Screening crystals of two elements for a given effective hole mass

Which of 12 crystals of two elements has an effective hole mass of 0.968 mₑ, within 0.050 mₑ? We answer this by calculating the effective hole mass of one candidate after another with vdW-DF-cx in SIESTA.

Earlier calculations give the band gap for every candidate, as listed in the following table.

\begin{tabular}{lrr}
\hline
candidate & structure & band gap (eV) \\
\hline
ZrS2 & P4\_2/nmc & 0.71 \\
AlCl3 & C2/m & 4.92 \\
CaBr2 & Pnnm & 4.51 \\
RbH & rock salt & 2.95 \\
PbF2 & Pnma & 4.18 \\
Ga3Ru & P4\_2/mnm & 0.36 \\
PbS & rock salt & 0.43 \\
GaN & wurtzite & 1.81 \\
SrS & rock salt & 2.45 \\
Si3N4 & P6\_3/m & 4.09 \\
ZnO & P4\_2/mnm & 0.96 \\
MgSe & rock salt & 2.05 \\
\hline
\end{tabular}

Earlier results for crystals of two elements link a larger band gap to a larger effective hole mass in most cases, and the candidates are chosen accordingly.

1. The first candidate is RbH, with a calculated effective hole mass of 0.899 mₑ.
2. The value is too low. We therefore turn to Si3N4, whose band gap is larger at 4.09 eV, and obtain 0.991 mₑ.

This matches the target of 0.968 mₑ, so the search ends with this crystal.